Setting the lattice parameter c of AlB3N4 (Pmm2) through the pressure

Goal: the pressure at which AlB3N4 (Pmm2) has a lattice parameter c of 4.6943 Å, within 0.0010 Å. Calculations with PET-OMAD-S+D3(BJ) in UPET. Choice of setting is restricted to 0, 2, 4 and 8 GPa.

Start at 0 GPa, giving 4.7029 Å. Because pressure usually shortens the lattice parameters and the current value is too high, 2 GPa is tried next. It gives 4.6945 Å. This is within tolerance, and the search ends after two runs.